At which strain along [010] under uniaxial stress does the density of RuAs2 (Pnnm) reach 8.09 g/cm³, within 0.01 g/cm³? Calculations with PBE+SOC in the unnamed code answer this. Runs are possible only at -1.5, -0.75, 0, +0.75 and +1.5 %.

At −0.75 %, the first run gives 8.13 g/cm³.

It is known that stretching a crystal usually lowers its density. With the current value too high, that points to +0.75 %, and the run there gives 8.05 g/cm³.

Following a straight line through the last two runs leads to about 0.00 %. At 0 %, nearest to that, the result is 8.09 g/cm³.

The target of 8.09 g/cm³ is met within the tolerance, and the search is complete after three runs.